### Solution: tuning the in-plane stress of CaSn3 (Cu3Au type) through the biaxial strain in the (110) plane

I search for the biaxial strain in the (110) plane at which the in-plane stress of CaSn3 (Cu3Au type) comes to 2.022 GPa, accepting a deviation of 0.200 GPa. Each run is a MACE-MPA-0 calculation in MACE. Runs are only possible at -3, -1.5, +1.5 and +3 %.

The first run, at -1.5 %, gives -1.140 GPa. +1.5 % is the next setting I try, because the value is too low and more stretching needs more tensile stress. It yields 1.049 GPa. The straight line through the last two runs crosses the target at about +2.8 %. I therefore calculate at +3 %, the nearest setting, which yields 2.029 GPa. This is within the tolerance, so the search ends here after three runs.

Here is the full list of runs, kept in the order I ran them.

```
strain (%)  in-plane stress (GPa)
-1.5                       -1.140
1.5                         1.049
3                           2.029
```